Calculations with PBE+D3 in CP2K 2026.2 are used to determine the strain along [001] under uniaxial stress at which the volume per atom of Si7Ge3C4 (Cm) equals 14.297 Å³, within 0.010 Å³. Only a limited set of settings is available for the calculations, namely -1.5, 0, +1.5 and +3 %.

The search is begun at 0 %, where 14.199 Å³ is found.

The next setting is fixed by the observation that stretching a crystal usually gives it more volume. As the present value is too low, the run is made at +1.5 %. It gives 14.291 Å³. This value is accepted, as it lies within the tolerance of the target.